The question is which of 9 crystals that contain hafnium has a Drude plasma energy of 4.6 eV, within 0.1 eV. The Drude plasma energy is calculated for one candidate at a time with PBEsol in the unnamed plane-wave code.

Earlier calculations give the volume per atom for every candidate, listed below.

| candidate | volume per atom (Å³) |
|---|---|
| Hf2TaN3 (P-6m2) | 11.30 |
| HfTaMoC3 (Imm2) | 11.03 |
| HfNbSi2 (P4/mmm) | 17.51 |
| HfOs (CsCl type) | 16.77 |
| HfTiSi3Ge (C2) | 15.20 |
| HfTaC (P3m1) | 14.60 |
| HfRu2Si2 (I4/mmm) | 15.17 |
| Hf2Ni (I4/mcm) | 17.26 |
| ZrHfCN (R3m) | 12.06 |

For crystals that contain hafnium, earlier results show that those with a larger volume per atom mostly have a lower Drude plasma energy. That helps decide which candidate to try next.

First up is ZrHfCN, and its Drude plasma energy is 6.6 eV. This is too high. Going to a larger volume per atom leads to HfOs, at 16.77 Å³, which gives 4.5 eV. This crystal matches the target within tolerance, which ends the search.